Finding a crystal with a given formation energy among crystals that contain silicon

Among 11 crystals that contain silicon, we look for one whose formation energy equals −0.630 eV/atom to within 0.020 eV/atom. The formation energy is calculated with PBEsol in VASP 6.6.1, one candidate after another. The table below gives the volume per atom of every candidate, taken from earlier calculations.

| candidate | structure | volume per atom (Å³) |
|---|---|---|
| ZrTaSi2Ge2 | C2 | 15.904 |
| Si3GeSnPb3 | Cm | 29.121 |
| Zr2TiTaSi4 | Pmmm | 16.107 |
| NbMoSi | Fmmm | 15.046 |
| Li2CdSi2Sn | R3m | 19.744 |
| TiPtRuSi2 | I-4m2 | 14.932 |
| LaIn2SiGe | I4mm | 23.402 |
| SiGeO4 | P2_12_12 | 8.458 |
| Zr2TiTaSi8 | P2 | 15.119 |
| CaCu2SiTe4 | I-42m | 28.765 |
| Ca2GaSi | Amm2 | 24.334 |

Earlier results for crystals that contain silicon show that those with a larger volume per atom mostly have a higher formation energy, and this guides our choice among the candidates.

The first candidate is LaIn2SiGe, and the calculation gives a formation energy of −0.271 eV/atom. Since the result is too high, Zr2TiTaSi4 comes next. Its volume per atom of 16.107 Å³ is smaller. The calculation gives −0.531 eV/atom. A straight line through the last two results puts the target at a volume per atom of about 13.329 Å³. Of the crystals left, TiPtRuSi2 comes nearest, with 14.932 Å³, and it gives −0.670 eV/atom. Since the value is too low, the search turns to a larger volume per atom, choosing Zr2TiTaSi8 (15.119 Å³). It gives −0.633 eV/atom. For Zr2TiTaSi8 we obtain −0.633 eV/atom, which meets the target of −0.630 eV/atom, and we stop after four runs.